For LaMg (CsCl type), we look for the biaxial strain in the (001) plane that gives a Fermi velocity of 3.462 ×10⁵ m/s within 0.006 ×10⁵ m/s, using PBE calculations in VASP 6.6.1. The setup permits runs at -3, -2, -1 and 0 %. No intermediate or further settings enter the calculation.

At -1 %, the first calculation yields 3.505 ×10⁵ m/s.

The result exceeds the target. We test 0 % to learn which way the value moves and get 3.460 ×10⁵ m/s.

With this result inside the tolerance around the target of 3.462 ×10⁵ m/s, the search concludes after two runs.